**Selecting one of the crystals that contain scandium by its band gap**

Which of 10 crystals that contain scandium has a band gap of 1.289 eV, within 0.090 eV? Candidates are calculated one at a time with PBEsol in VASP. The table below gives the volume per atom of each candidate. All values come from earlier calculations.

| candidate | volume per atom (Å³) |
|---|---|
| ScZr3N4 (Pm-3m) | 11.64 |
| Sc2ZnSnO6 (P-6m2) | 12.05 |
| YScAlN3 (P3m1) | 11.25 |
| LaMgScO4 (P4/nmm) | 12.06 |
| Sc2Ga3InN6 (Pm) | 10.57 |
| ScNbMnCo (P4mm) | 14.28 |
| Sc2PdPtSb2 (P-4m2) | 20.88 |
| Sc2In2Te3Se3 (Imm2) | 27.39 |
| Sc2Al2InN5 (Imm2) | 10.38 |
| ScOF (R-3m) | 10.75 |

For crystals that contain scandium, earlier results link the volume per atom to the band gap. Those with a larger volume per atom mostly have a smaller band gap. The search makes use of this trend.

Starting with ScNbMnCo, the result is 0.000 eV. The result is below the target. A smaller volume per atom is chosen next: Sc2Al2InN5, with 10.38 Å³, which gives 1.308 eV. The crystal therefore meets the target. No further candidates were examined.